Films that contain indium and the search for a wanted ionisation energy

Using PBE+D3(BJ) in CP2K 2026.2, we calculate the ionisation energy of 9 films that contain indium one after the other until one reaches 5.4 eV within 0.1 eV. The crystal structures used here come from an earlier relaxation with PBE.

Earlier calculations give the band gap of each candidate, as the following table lists.

```json
[
  {"candidate": "AlGa2InP4(010)", "crystal structure": "Cm", "film": "4.0 Å", "band gap (eV)": 2.03},
  {"candidate": "In4CdAs4S(11-20)", "crystal structure": "R3m", "film": "6.5 Å", "band gap (eV)": 0.74},
  {"candidate": "AlIn4P5(100)", "crystal structure": "I-4", "film": "13.9 Å", "band gap (eV)": 1.02},
  {"candidate": "GaIn4Sb5(11-20)", "crystal structure": "R3m", "film": "4.6 Å", "band gap (eV)": 1.03},
  {"candidate": "GaIn2SbAs2(11-20)", "crystal structure": "P3m1", "film": "4.4 Å", "band gap (eV)": 1.29},
  {"candidate": "Ga2InSb3(010)", "crystal structure": "Imm2", "film": "13.5 Å", "band gap (eV)": 0.48},
  {"candidate": "Al2InAs2P(100)", "crystal structure": "Imm2", "film": "8.2 Å", "band gap (eV)": 1.26},
  {"candidate": "AlInO3(11-20)", "crystal structure": "R3c", "film": "5.2 Å", "band gap (eV)": 1.47},
  {"candidate": "AlInSbN(11-20)", "crystal structure": "R3m", "film": "3.9 Å", "band gap (eV)": 1.47}
]
```

For films that contain indium, previous results indicate that band gap and ionisation energy mostly rise together, so that a larger band gap points to a higher ionisation energy. This serves as a guide in the search.

The search starts with AlInO3(11-20). Its ionisation energy is 6.5 eV. Since the result exceeds the target, the next candidate has a smaller band gap. We take Ga2InSb3(010) (0.48 eV) and find 4.5 eV. From a linear estimate through the last two points, the target requires a band gap near 0.93 eV. The nearest remaining candidate is AlIn4P5(100), at 1.02 eV, which gives 4.4 eV. Here AlIn4P5(100) departs from the expected trend and moves away from the target, so more than the band gap matters. The search continues. We are below the target and move to Al2InAs2P(100), whose band gap of 1.26 eV is larger. This gives 5.4 eV. With this crystal the search reaches its goal. It takes four runs in all.